Finding the biaxial strain in its plane at which As2Se3 (single layer) reaches a target film height

The task is to find the biaxial strain in its plane at which As2Se3 (single layer) has a film height of 5.576 Å, to within 0.010 Å. Calculations with PBEsol, performed in GPAW 26.7.0, provide the answer. Each run must use one of the following settings: -1.2, 0, +1.2 and +2.4 %.

We begin at 0 % and obtain 5.661 Å.

Too high so far. To find out which way the value moves, we try +1.2 % and obtain 5.573 Å. With this value the target of 5.576 Å is met within the tolerance, and the search is finished.